# The minimum direct gap of crystals of space group Pm and the closest match to a target

Among 13 crystals of space group Pm, which one reaches a minimum direct gap of 1.30 eV within 0.05 eV? HSE06@PBE calculations in GPAW test one candidate at a time. The geometries used here had been relaxed with rev-vdW-DF2.

Known values of the mean atomic mass for all candidates:

```
candidate    mean atomic mass (u)
Pb8Te2Se3S3                   140
Ga4In4Se7S                     83
Ge4TeSe3                       82
WMoBr4O4                       66
Ge8Te2Se3S3                    73
W2Mo2Te7Se                    128
Mo4Te6SeS                     105
Pb8TeSe5S2                    140
Ge3SnS4                        58
Ge4SeS3                        58
Sn8Te2Se3S3                    96
W2Mo2TeSe7                    103
Mo4TeSe4S3                     77
```

The search is guided by a trend seen in earlier results for crystals of space group Pm: where the mean atomic mass is higher, the minimum direct gap is mostly smaller.

1. For the first candidate, W2Mo2TeSe7, the minimum direct gap comes out as 1.65 eV.
2. The value is too high. With a higher mean atomic mass of 140 u, Pb8Te2Se3S3 is next and gives 0.62 eV.
3. Too low, so the search moves to a lower mean atomic mass. The choice is Mo4Te6SeS, with 105 u, which gives 1.26 eV.

Its result meets the target of 1.30 eV within the tolerance, and the search among the crystals ends.